I search for the pressure that gives LaScAl2O6 (P4/mmm) a density of 5.34 g/cm³ (tolerance 0.02 g/cm³), calculating with PBE in VASP 6.6.1. The settings available to me are 0, 5, 10 and 15 GPa, and no others.

Starting point: 5 GPa, giving 5.47 g/cm³.

The value so far is too high. Since pressure raises the density, I moved to 0 GPa, which gives 5.34 g/cm³. That is inside the tolerance, and I need no further runs.